# Which of the crystals that contain chlorine comes closest to a target density?

Among 15 crystals that contain chlorine, one with a density of 1.8 g/cm³, within 0.2 g/cm³, is to be found. Candidates are calculated one by one with SevenNet-l3i5 in SevenNet.

For each candidate, the mean atomic mass is known in advance. It is listed here.

| candidate | structure | mean atomic mass (u) |
|---|---|---|
| Bi2I2NCl | P-4m2 | 120 |
| Cs2GeCl6 | Fm-3m | 61 |
| CsRbClF | P4mm | 68 |
| ZnBe2Cl6 | C222 | 33 |
| Cs2CdClF3 | Immm | 67 |
| Y4PClO4 | C2/m | 49 |
| Cs2IrI3Cl3 | R3m | 105 |
| AlCl3 | ReO3 type | 33 |
| In2Pd3PCl | R3m | 88 |
| Cs2LiInCl6 | R-3m | 60 |
| CsLuBr2Cl2 | R3m | 90 |
| Eu4Cl5F3 | P-43m | 70 |
| KCuCl2 | P4/mmm | 43 |
| BaSrNCl | R3m | 69 |
| KCl | rock salt | 37 |

For crystals that contain chlorine, earlier results suggest that the density tends to be higher when the mean atomic mass is higher. We let this guide the search.

The first candidate is KCuCl2, and its density comes out as 3.0 g/cm³. The result is above the target. The next candidate should have a lower mean atomic mass, so we take ZnBe2Cl6 (33 u) and obtain 1.9 g/cm³. That matches the target of 1.8 g/cm³, and the search is complete.